Search over thickness of a film with (11-20) faces for a set minimum direct gap of BN (wurtzite)

The question is which thickness of a film with (11-20) faces brings the minimum direct gap of BN (wurtzite) to 3.88 eV, within 0.08 eV. Calculations with HSE03 in VASP answer it. Structure relaxation used a different method: PBEsol. Runs are possible only at 3.8, 5.1, 6.4 and 7.6 Å.

Run one is at 6.4 Å. It gives 5.19 eV. The value exceeds the target. One run cannot show which way to go. A second run at 7.6 Å gives 5.41 eV. That step led away from the target. A run on the other side, at 3.8 Å, gives 3.83 eV. This is within the tolerance. The search ends.

All runs appear below in the order in which they were made.

| thickness (Å) | minimum direct gap (eV) |
|---|---|
| 6.4 | 5.19 |
| 7.6 | 5.41 |
| 3.8 | 3.83 |